## Searching crystals that contain copper for a chosen elastic constant C12

In this example, the question is which of 13 crystals that contain copper has an elastic constant C12 of 84 GPa, within 6 GPa. We calculate the elastic constant C12 for one candidate at a time, using PET-OMat-S in UPET. Since the volume per atom of each candidate was calculated earlier, we can list it right away:

```
candidate   structure  volume per atom (Å³)
Ni2CuPt         P-6m2                12.556
CoCuRhMo        I-4m2                12.949
Ta2Cu3         I4/mmm                14.413
CuO          wurtzite                11.534
Al4CuAu          I422                16.335
NbCuRhRu         P4mm                14.590
Al2CoCu        I4/mmm                12.391
Al2CoCu3         R-3m                14.864
Mg3Cu3P4        P-43m                18.022
CoCuAgMo        F-43m                13.781
MgCuPCl        P4/mmm                17.651
CoCu4AgSn2        R3m                15.006
CuHgTeS           R3m                25.548
```

Since earlier results for crystals that contain copper show that a larger volume per atom mostly comes with a lower elastic constant C12, the volume per atom gives us a hint about where to look.

We begin with CuO. Its calculated elastic constant C12 is 120 GPa.

The value lies above the target. A crystal with a larger volume per atom is therefore next: CoCuAgMo, whose volume per atom is 13.781 Å³. It gives 101 GPa.

Using a straight line through the two latest results, the estimate is a volume per atom of about 15.791 Å³. Of the candidates left, Al4CuAu (16.335 Å³) is closest, and its result is 85 GPa.

That value is close enough to the target of 84 GPa, and this crystal is the one the search was after. It took three runs.